## Finding the biaxial strain in the (0001) plane at which ZrTa3Nb4N8 (P3m1) reaches a target in-plane stress

Using VASP with r2SCAN, we search for the biaxial strain in the (0001) plane that gives ZrTa3Nb4N8 (P3m1) an in-plane stress of 5.332 GPa, accepting any result within 0.700 GPa of this value. The setup permits computations at -1, -0.5, +0.5 and +1 %, and no further settings are included in the series.

Starting at +1 %, we obtain 7.234 GPa. As the current result is too high and more stretching needs more tensile stress, the search continues on the side this indicates, with +0.5 %. That run gives 3.690 GPa. Since +0.5 % and +1 % are adjacent settings whose results bracket the target of 5.332 GPa, and neither result falls within the tolerance, the search closes without success. The best available choice is +0.5 %, at 3.690 GPa, and the straight line joining the two results meets the target at about +0.73 %.